Which of 10 crystals that contain iron has a band gap of 3.348 eV, within 0.090 eV? We calculate the band gap one candidate at a time with mBJ in VASP. The crystal structures were relaxed beforehand with PBEsol.

Below, each candidate is listed with its mean atomic mass, which we already know.

| candidate | mean atomic mass (u) |
|---|---|
| FeAs4 (C2/c) | 71.1 |
| MgZnFeH6 (F-43m) | 16.8 |
| TaFeO4 (I-4m2) | 50.1 |
| ScFeBi2O6 (R3) | 61.5 |
| LaScFeBiO6 (R3) | 54.5 |
| ScAlFe2O6 (R3) | 28.0 |
| FeF2 (rutile) | 31.3 |
| K2FeO4 (Cmcm) | 28.3 |
| Fe2TeSeS2 (Pm) | 63.7 |
| LaAlFe2O6 (R3) | 37.4 |

Earlier results for crystals that contain iron show that those with a higher mean atomic mass mostly have a smaller band gap. We use this to guide the choice.

First up is ScFeBi2O6. Its band gap is 2.358 eV. We need to go up, so we try a lower mean atomic mass: FeF2 at 31.3 u, which gives 3.302 eV. That matches the target of 3.348 eV, so this is the crystal we were looking for, found after two runs.